This example asks at which strain along [001] under uniaxial stress the volume per atom of KAuS (Cmcm) equals 26.726 Å³, to within 0.020 Å³. We answer it by calculations in the unnamed code with PBEsol. Calculations are available only at the following settings: -2.4, -1.6, -0.8 and 0 %.

At 0 %, the first calculation gives 26.897 Å³.
The value so far is too high. Since stretching a crystal usually gives it more volume, the next setting should lie on the side this indicates, so we try -1.6 %. It gives 26.715 Å³.
The search therefore ends after two runs, since the result is within the tolerance.
If we interpolate between the runs, exactly 26.726 Å³ corresponds to about -1.503 %.